Which pressure gives CdS (wurtzite) the right elastic constant C33

The question here is at which pressure the elastic constant C33 of CdS (wurtzite) reaches 115.2 GPa, within 1.0 GPa. We'll answer it with PBEsol calculations in VASP. We can only run it at 0, 1.5, 3, 4.5 and 6 GPa, so those are the settings to pick from.

Starting at 0 GPa, we get 95.8 GPa. Too low on the first try, and that was at the end of the range, so there is nothing further in that direction. We go to 1.5 GPa, which comes out at 101.1 GPa. If you draw a straight line through the last two points, it reaches the target near 5.5 GPa. So we go to 6 GPa, the closest available, and get 115.3 GPa. So we're within the tolerance, and that ends the search.